# Screening crystals that contain hafnium by density

The question was which of 10 crystals that contain hafnium has a density of 4.82 g/cm³, within 0.20 g/cm³. I calculated the density one candidate at a time with PBE in VASP. The table gives the mean atomic mass, known beforehand, for each candidate.

| candidate | structure | mean atomic mass (u) |
|---|---|---|
| HfTa2C3 | C2/m | 96.07 |
| HfFe2SnSb | I4mm | 106.13 |
| Hf3SiO8 | R-3 | 57.63 |
| HfSi2O6 | C2/c | 36.74 |
| ZrHfSnS6 | P3m1 | 64.53 |
| Hf6TaSi7 | C2/m | 103.46 |
| SrHfO3 | P4/mbm | 62.82 |
| Hf2Ge2PI | P4mm | 110.02 |
| HfV3N4 | P4/mmm | 48.42 |
| HfNbSn2O8 | P-4m2 | 53.07 |

For crystals that contain hafnium, previous results suggest that the mean atomic mass and the density mostly rise together. Candidates with a higher mean atomic mass should therefore have a higher density, and I chose on that basis.

Starting with Hf2Ge2PI, I got a density of 8.88 g/cm³.

The value was above the target. Going to a lower mean atomic mass meant ZrHfSnS6, at 64.53 u, which gave 4.91 g/cm³.

That matches the target of 4.82 g/cm³, so the search among the crystals ended here after two runs.